At which biaxial strain in its plane does HfO2 (single layer) attain a maximum zone-centre phonon frequency without LO shift of 549.46 cm⁻¹ within 2.00 cm⁻¹? I address this question with PET-MAD-S 1.6 in UPET. The settings available to me were -1.2, 0, +1.2 and +2.4 %, and I have no results in between.

I begin at +1.2 %, where I find 553.99 cm⁻¹.

This is too high, and a single run does not show which direction to take, so I run a second calculation at +2.4 %. It gives 543.66 cm⁻¹. The search ended without a match. Between the adjacent settings +1.2 % and +2.4 %, the result passes through 549.46 cm⁻¹, but neither run falls within the tolerance. Of the two, +1.2 % comes closest with 553.99 cm⁻¹. Interpolating linearly, I estimate that the target corresponds to about +1.7 %.